At which biaxial strain in the (001) plane does the band gap of MgTi2O5 (Cmcm) reach 2.712 eV, within 0.005 eV? Calculations with vdW-DF2 in SIESTA 5.4.2 answer the question. Structural relaxation was done beforehand with PBE, a different method from that of the calculations themselves. Calculations are available only at 0, +0.5, +1 and +1.5 %.

The first run, at 0 %, gives 2.778 eV. At the first setting, which lies at the edge of the range, the value was too high. The search continues on the only side left, with +0.5 %, and the result is 2.745 eV. The last two runs, joined by a straight line, point to about +1.00 %. The nearest setting on offer is +1 %. It gives 2.710 eV. This meets the target of 2.712 eV within the tolerance, which ends the search.